At what biaxial strain in the (001) plane does the mean nearest-neighbour distance of LaCuSeO (P4/nmm) reach 2.4431 Å, to within 0.0010 Å? We answer this with calculations using PBE in VASP. Calculations can only be run at the following settings: -2, -1, 0, +1 and +2 %.

We start at 0 %, which gives 2.4551 Å. Our value is too high. It is known that stretching a crystal usually moves its atoms apart, so the search continues with -1 %. This gives 2.4489 Å.

A linear estimate from the last two runs puts the target at about -1.9 %. The nearest setting we can use is -2 %, giving 2.4428 Å. The target of 2.4431 Å is met within the tolerance, and the search ends here.